The aim is to identify, among 11 crystals of space group Pm, one whose band gap equals 3.53 eV within 0.10 eV. Each candidate is calculated separately in GPAW using rSCAN. The structural parameters on which these values rest were obtained in an earlier relaxation with PBEsol. The following table lists the candidates together with their mean atomic mass, which is already known.

\begin{tabular}{lr}
\hline
candidate & mean atomic mass (u) \\
\hline
AlGa7As5P3 & 61 \\
Zn3CdTe4 & 102 \\
Ga3AlN4 & 37 \\
AlGaInAs2P & 65 \\
In4Sb2AsP & 101 \\
Ta3NiSi4 & 89 \\
AlGa2As2P & 58 \\
MgBe3O4 & 14 \\
AlGaO3 & 29 \\
Pd2Pt2Si3Ge & 95 \\
AlIn2As2P & 73 \\
\hline
\end{tabular}

For crystals of space group Pm, previous results show a tendency for the band gap to be smaller where the mean atomic mass is higher. This is used to guide the search.

The initial calculation, for Ga3AlN4, returns 3.04 eV.

Too low. The search turns to AlGaO3, whose mean atomic mass of 29 u is lower, and finds 3.52 eV.

After two runs, AlGaO3 is found to meet the 3.53 eV target, with a calculated value of 3.52 eV.